Search over biaxial strain in the (0001) plane for WSeS (P-6m2). Target minimum direct gap: 1.6 eV within 0.1 eV. Each run is a PBE calculation in CP2K 2026.2. Structures come from an earlier relaxation with PBE+D3(BJ). The choice is limited to 0, +1.5, +3 and +4.5 %. Runs at other settings are not possible.

The search starts at +1.5 %, which gives 1.4 eV.

This is too low. One run does not show which way to go, so a second run is made at 0 %. It gives 1.6 eV.

This is close enough. The search is complete after two runs.